### Search among crystals that contain arsenic for a specified degree of spin polarisation near the Fermi level

The aim is to find which of 8 crystals that contain arsenic has a degree of spin polarisation near the Fermi level of 83.6 %, to within 2.0 %. The degree of spin polarisation near the Fermi level is calculated for one candidate at a time with LDA in GPAW. Note on method: the structures were relaxed with PBE ahead of, and independently of, the calculations reported here. Each candidate's mean atomic mass is known beforehand and is given in the table below.

| candidate | mean atomic mass (u) |
|---|---|
| Co2Cu2SbAs (P4mm) | 73.6 |
| CaCo2As2 (I4/mmm) | 61.6 |
| Fe2CuAuAs2 (P-4m2) | 87.0 |
| FeSbAsS (P4/nmm) | 71.1 |
| FeBiAsS (P4/nmm) | 93.0 |
| Li2MnCoAs2 (P-4m2) | 46.3 |
| MnPtAs (half-Heusler) | 108.3 |
| KMoAsCl2 (P-6m2) | 56.2 |

Among crystals that contain arsenic, a higher mean atomic mass has mostly gone with a higher degree of spin polarisation near the Fermi level in earlier results. This trend is used to choose which candidate to try.

Starting with CaCo2As2 gives a degree of spin polarisation near the Fermi level of 12.7 %. This is too low, so a crystal with a higher mean atomic mass comes next: MnPtAs, whose mean atomic mass is 108.3 u. It gives 84.0 %. This is the crystal that was sought, and the search ends here.